Here the task is to find the thickness of a film with (100) faces that brings the ionisation energy of TeSe5 (C2) to 5.70 eV, with a tolerance of 0.02 eV. The runs are done with PBEsol in GPAW 26.7.0. Runs are possible at 5.3, 10.5, 15.8 and 21.1 Å, and at no other settings.

Starting at 21.1 Å, I find 5.48 eV. My first run used a setting at one end of the range, and the value came out too low. That leaves settings on one side only, so I try 15.8 Å next, which gives 5.49 eV. The value moved towards the target without reaching it, so I go further, to 10.5 Å. It gives 5.71 eV. This is close enough to the target of 5.70 eV, and the search ends after three runs.